This section asks what pressure brings the lattice parameter c of Ga2CdS4 (I-4) to 10.15 Å. A tolerance of 0.02 Å applies, and the calculations use PBEsol in VASP. Calculations are available only at 0, 1.5, 3 and 6 GPa.

The first setting tried is 1.5 GPa. It gives 10.09 Å. So far the value is too low. The relevant fact is that pressure usually shortens the lattice parameters. Accordingly, 0 GPa is tried next. Its result is 10.18 Å. The search ends without a setting inside the tolerance. The target of 10.15 Å falls between the results for the adjacent settings 0 GPa and 1.5 GPa. The better of these is 0 GPa, which gives 10.18 Å. Interpolating linearly between them gives roughly 0.5 GPa.